I want to find which of 12 crystals of space group R32 that contain oxygen has a density of 10.28 g/cm³, within 0.20 g/cm³. I calculate the density for one candidate at a time with PBEsol in Quantum ESPRESSO.

Known beforehand for all candidates: the mean atomic mass, as follows.

\begin{tabular}{lr}
\hline
candidate & mean atomic mass (u) \\
\hline
SrTiGa2O6 & 37.1 \\
LaYAl2O6 & 37.8 \\
CsBe2BO3F2 & 27.5 \\
Ca6Ti2ZnCoO12 & 29.7 \\
Na2NbAsO6 & 31.0 \\
YScO3 & 36.4 \\
LiTa2CuO6 & 52.8 \\
Ta2CuHgO6 & 72.2 \\
CaHfAl2O6 & 36.9 \\
Na2NbPO6 & 26.6 \\
HfAl2PbO6 & 53.6 \\
ScAlO3 & 24.0 \\
\hline
\end{tabular}

From what I have seen before for crystals of space group R32 that contain oxygen, the mean atomic mass and the density tend to rise together. I pick candidates on that basis.

For HfAl2PbO6, the first candidate, the result is 8.55 g/cm³. Below target. Next candidate: Ta2CuHgO6, mean atomic mass 72.2 u, which is higher. It gives 10.15 g/cm³. This is within tolerance, so the search ends here after two runs.